For TaNbO5 (P2_1/m), we are looking for the biaxial strain in the (001) plane that gives a density of 6.10 g/cm³ within 0.01 g/cm³. Each run is a PET-MAD-S 1.6 calculation in UPET. Only -0.8, 0, +0.8 and +1.6 % are open to us as settings for the runs.

Starting from 0 %, we get 6.05 g/cm³.

Our current value is too low, and stretching a crystal usually lowers its density. That tells us which side to search, so the next setting was -0.8 %, giving 6.10 g/cm³. We are now within the tolerance of the target, so no further runs are needed. In total the search took two runs.